**Share of Sc replaced by Al required for a target shear modulus in ScN (rock salt)**

For ScN (rock salt), the share of Sc replaced by Al that gives a shear modulus of 180.39 GPa within 3.00 GPa is determined with PBE, using Quantum ESPRESSO. No settings other than 0, 25, 50, 75 and 100 % can be used for runs.

A value of 166.53 GPa results from the initial run at 50 %. This is too low, and one run does not show which way to go, so a second run is made at 75 %. It gives 182.47 GPa. The result is close enough to 180.39 GPa, so the search is ended. In total, two runs were made. Exactly 180.39 GPa is estimated, by interpolation, to be reached at about 71.7 %.